I looked for the biaxial strain in the (001) plane at which ReW3 (P2/m) has a volume per atom of 15.528 Å³, allowing 0.040 Å³ either way, and used PBEsol in the unnamed plane-wave code for every run. Runs can be done at -1, 0, +1 and +2 % and at no other setting.

The search began at 0 %, with a result of 15.416 Å³. The current value is too low. Stretching a crystal usually gives it more volume, so I chose +1 % as the next setting. It gave 15.593 Å³. No setting met the tolerance. The target of 15.528 Å³ lies between the results for 0 % and +1 %, which are neighbouring settings, but neither result is close enough. The closer of the two is +1 %, at 15.593 Å³. A straight line between the two results reaches the target at about +0.6 %.